Among 12 crystals that contain vanadium, we look for one that reaches a maximum zone-centre phonon frequency without LO shift of 833.61 cm⁻¹, within 30.00 cm⁻¹, calculating each candidate with MACE-MPA-0+D3(BJ) in MACE.

The table below lists the mean nearest-neighbour distance of every candidate, taken from earlier calculations.

| candidate | structure | mean nearest-neighbour distance (Å) |
|---|---|---|
| CaTaVO6 | F-43m | 1.9830 |
| TiVO4 | P2_1/m | 1.8187 |
| VCu3S4 | P-43m | 2.2449 |
| VAlO4 | Cmmm | 1.8884 |
| VAsO5 | Pmn2_1 | 1.7274 |
| VSnS4 | P3m1 | 2.4701 |
| ZrHfVS6 | P3m1 | 2.4867 |
| VCu3Te4 | P-43m | 2.5370 |
| VGaO4 | Cmmm | 1.9006 |
| KVF3 | cubic perovskite | 2.2729 |
| VCu3Se4 | P-43m | 2.3742 |
| HfVO4 | P-4m2 | 1.9897 |

To choose among the candidates, the search uses what earlier results show for crystals that contain vanadium, namely that a larger mean nearest-neighbour distance mostly comes with a lower maximum zone-centre phonon frequency without LO shift.

The first candidate, KVF3, gives 481.68 cm⁻¹.

A smaller mean nearest-neighbour distance should raise the value, so we try VGaO4 (1.9006 Å) and find 757.05 cm⁻¹.

Joining the last two results by a straight line, we expect the target at a mean nearest-neighbour distance of about 1.7971 Å. TiVO4, at 1.8187 Å, lies nearest and gives 959.61 cm⁻¹.

A linear estimate from the last two results points to a mean nearest-neighbour distance near 1.8696 Å. The closest remaining candidate is VAlO4 (1.8884 Å), which yields 768.20 cm⁻¹.

The search ends here without a match. The results so far, together with the rule that guides the search, place the wanted crystal at a mean nearest-neighbour distance between 1.8187 Å and 1.8884 Å, but none of the untried candidates falls in that range. The closest result is that of VAlO4, at 768.20 cm⁻¹.